**Setting the volume per atom of TiSe5 (Cmcm) by varying the pressure**

We look for the pressure that brings the volume per atom of TiSe5 (Cmcm) to 23.2 Å³, allowing a tolerance of 0.1 Å³. The calculations use SCAN+rVV10 in VASP 6.6.1. Calculations are available only at 0, 0.5, 1 and 1.5 GPa, so the answer has to be one of these settings.

We begin at 0 GPa and obtain 24.2 Å³. At present the result is too high. We know that pressure lowers the volume per atom, and this points towards 0.5 GPa. That setting gives 23.8 Å³. Still short of the target, we push on to 1 GPa, where the result is 23.5 Å³. The linear estimate from the last two runs is about 1.50 GPa. The nearest setting we can use is 1.5 GPa, giving 23.2 Å³. The result is therefore acceptable and no further runs are needed.